## Which biaxial strain in the (001) plane gives CdSO4 (Pmn2_1) the minimum direct gap we want

The question here is at which biaxial strain in the (001) plane the minimum direct gap of CdSO4 (Pmn2_1) reaches 3.23 eV, within 0.02 eV. We answer it with WC calculations in Quantum ESPRESSO 7.5. These calculations start from structures that had already been relaxed with PBE. Only a fixed set of settings is available for runs, namely -1.5, 0, +1.5 and +3 %.

At 0 %, the first calculation gives 3.09 eV.

That falls short of the target. To see which way to go we need a second run, at -1.5 %, and it gives 3.22 eV.

This falls inside the tolerance, so the search is finished.